The question is which strain along the line at right angles to a shortest lattice vector under uniaxial stress gives TiCoBr2O2 (single layer) a mean nearest-neighbour distance of 2.177 Å, within 0.001 Å. Runs at several settings with SevenNet-l3i5 in SevenNet answer it. For reference, the available settings are -2, -1, 0, +1 and +2 %, and no others.

The search starts at 0 %, with a result of 2.171 Å. It is known that stretching a crystal usually moves its atoms apart. With the current value too low, the next setting to try is +2 %, which yields 2.184 Å. A linear estimate from the last two runs puts the target near +0.9 %. The closest setting that can be used is +1 %, and it gives 2.177 Å. The result meets the target within the tolerance, which ends the search after three runs.